At what biaxial strain in the (001) plane does the mean nearest-neighbour distance of PtS (P4_2/mmc) come to 2.306 Å, within 0.001 Å? Calculations with AM05 in SIESTA 5.4.2 answer this. Results are available solely for -3, -2, -1 and 0 %.

The search starts at 0 %, with 2.311 Å. With the current value too high, the search moves to -2 %, because stretching a crystal usually moves its atoms apart. This setting gives 2.303 Å. A linear estimate places the target at about -1.2 %. The run at the nearest setting, -1 %, yields 2.307 Å. This meets the target within the tolerance and concludes the search.